**Finding a target mean nearest-neighbour distance among crystals that contain silicon**

This entry searches 10 crystals that contain silicon for a mean nearest-neighbour distance of 2.52 Å, within 0.02 Å. Each candidate is calculated in turn with r2SCAN+SOC in the unnamed code. Known values of mean atomic mass for the candidates:

<table>
<tr><th>candidate</th><th>mean atomic mass (u)</th></tr>
<tr><td>TaWSi2Ge2 (Amm2)</td><td>94.4</td></tr>
<tr><td>Si3Sb4 (P6_3/m)</td><td>81.6</td></tr>
<tr><td>TaMoSi (Fmmm)</td><td>101.7</td></tr>
<tr><td>NbMoSi (Fmmm)</td><td>72.3</td></tr>
<tr><td>TiSiO4 (C2)</td><td>23.3</td></tr>
<tr><td>V3MoSi2 (Fmm2)</td><td>50.8</td></tr>
<tr><td>CaCu2SiSeS3 (Cm)</td><td>46.3</td></tr>
<tr><td>Si11Ge (P3m1)</td><td>31.8</td></tr>
<tr><td>Si11C (P3m1)</td><td>26.7</td></tr>
<tr><td>Cu7Si (Fm-3m)</td><td>59.1</td></tr>
</table>

Within crystals that contain silicon, the mean nearest-neighbour distance is mostly larger where the mean atomic mass is higher. Earlier results show this trend. It guides which candidate comes next. NbMoSi is calculated first. It gives 2.57 Å. This is too high. A crystal with a lower mean atomic mass is next: V3MoSi2, with 50.8 u. It gives 2.47 Å. By a straight line through the last two results, the target lies at a mean atomic mass of about 61.5 u. Among those not yet calculated, Cu7Si is closest, with 59.1 u. Its result is 2.53 Å. This crystal is the one sought. The search ends.